To locate the biaxial strain in the (0001) plane that brings the band gap of AlGaIn2N4 (P3m1) to 1.330 eV (tolerance 0.009 eV), we carried out a series of GLLB-SC calculations with GPAW 26.7.0. Prior to these calculations, the geometries were relaxed with PBEsol. Calculations are available only at the following settings: -1.6, -0.8, 0 and +1.6 %.

The first run, at 0 %, gives 1.309 eV. As the result lies below the target and a single run does not indicate which way to proceed, we tried +1.6 %, which gives 1.354 eV. The search ends without a setting that meets the tolerance. The target of 1.330 eV falls between the results obtained at 0 % and +1.6 %, which are adjacent among the available settings. The nearest value, 1.309 eV, belongs to 0 %. A straight line between the two results would reach the target at about +0.75 %.